Using LDA in VASP, I looked for the biaxial strain in the (001) plane at which the in-plane stress of MoSiGe (I4mm) equals 12.14 GPa to within 1.00 GPa. Only the following settings could be computed: -3, -1.5, +1.5 and +3 %.

I began with -1.5 %, which gives -7.34 GPa. So far the value was too low. It is well established that more stretching needs more tensile stress, so the next setting to try was +1.5 %, and it gave 6.55 GPa. Drawing a straight line through the last two results, I expect the target near +2.7 %. I ran the closest available setting, +3 %, and got 12.27 GPa. This is within the tolerance, so the search is over.